Share of Rh replaced by Au as a control parameter for the lattice parameter a of ScRh (CsCl type)

The question addressed here is the share of Rh replaced by Au needed for the lattice parameter a of ScRh (CsCl type) to reach 4.51 Å within 0.01 Å. It is answered by PBEsol calculations run in VASP. Calculations are available only at 0, 33.3, 66.7 and 100 %.

The initial run is made at 66.7 % and gives 4.65 Å. A value above the target after one run leaves the direction open, so the next run is placed at 33.3 %. The result is 4.59 Å. This moved toward the target without reaching it. Continuing in the same direction to 0 % gives 4.51 Å. This satisfies the tolerance around the target 4.51 Å, and the search concludes after three runs.